# Searching among crystals of four elements for a chosen formation energy

The task is to find, among 11 crystals of four elements, one with a formation energy of -2.15 eV/atom, give or take 0.06 eV/atom. Candidates are calculated one by one with PBEsol+D3 in SIESTA. The volume per atom of every candidate is known from earlier calculations and is listed here.

| candidate | volume per atom (Å³) |
|---|---|
| Al4Te2SeS (P3m1) | 26.7 |
| MgCd3Se2S2 (P3m1) | 25.1 |
| Ga2In2Se3S (P3m1) | 25.7 |
| Mg2Zn3CdO6 (P3m1) | 10.0 |
| Ca6SiSnO2 (P4/mmm) | 20.6 |
| ZnCd3SeS3 (R3m) | 23.2 |
| Ca6GeSnO2 (Fm-3m) | 20.7 |
| Mg2HgSe2S (I-4m2) | 25.3 |
| Na3LuCdSe4 (P-43m) | 27.3 |
| CdHgSeS (P3m1) | 25.6 |
| MgGaInO4 (R3m) | 11.8 |

The choice is guided by what earlier results show for crystals of four elements: those with a larger volume per atom mostly also have a higher formation energy.

1. The first candidate is Ca6SiSnO2, with a formation energy of -1.77 eV/atom.
2. Since the value is above the target, a crystal with a smaller volume per atom comes next. MgGaInO4, whose volume per atom is 11.8 Å³, yields -2.16 eV/atom.

This is the crystal being sought, so the search ends here.